Si2GeN4 (Pm): the strain along [100] under uniaxial stress is sought at which the uniaxial stress equals 3.496 GPa within 0.700 GPa. Runs use SevenNet-0+D3(BJ) in SevenNet. Runs are available only at -3, -1.5, +1.5 and +3 %.

At +3 % the result is 7.483 GPa.
The value is too high. Since more stretching needs more tensile stress, the next setting is +1.5 %, which gives 3.686 GPa.
This meets the target of 3.496 GPa within tolerance, so no further runs are needed.